The aim is to identify which of 11 crystals that contain potassium has a volume per atom of 24.58 Å³, within 0.90 Å³. The volume per atom is calculated for one candidate at a time with SevenNet-0 in SevenNet.

For guidance, the mean atomic mass of every candidate, known in advance, is tabulated below.

| candidate | mean atomic mass (u) |
|---|---|
| K2FeAgF6 (Fm-3m) | 35.59 |
| KAg3Se2 (C2/m) | 86.77 |
| K2Sr2Si2O7 (P-3) | 32.43 |
| KCrAs2O7 (C2) | 32.08 |
| KSn2 (cubic Laves) | 92.17 |
| KTi2BiO6 (Fm-3m) | 43.98 |
| CsKF2 (R-3m) | 52.50 |
| KAlMo2O8 (P-3m1) | 32.16 |
| KNaBi8I2O12 (Immm) | 90.82 |
| KLaTe2 (R-3m) | 108.30 |
| K2ReI6 (Fm-3m) | 113.98 |

In earlier results for crystals that contain potassium, the mean atomic mass and the volume per atom mostly rise together: a higher mean atomic mass goes with a larger volume per atom. This trend is used in selecting the next candidate. A first calculation for K2Sr2Si2O7 gave a volume per atom of 17.76 Å³. Being below the target, the result points to a higher mean atomic mass. For CsKF2 (mean atomic mass 52.50 u), the calculation gave 24.01 Å³. The target of 24.58 Å³ is thereby met within the tolerance, and this crystal is identified as the one sought.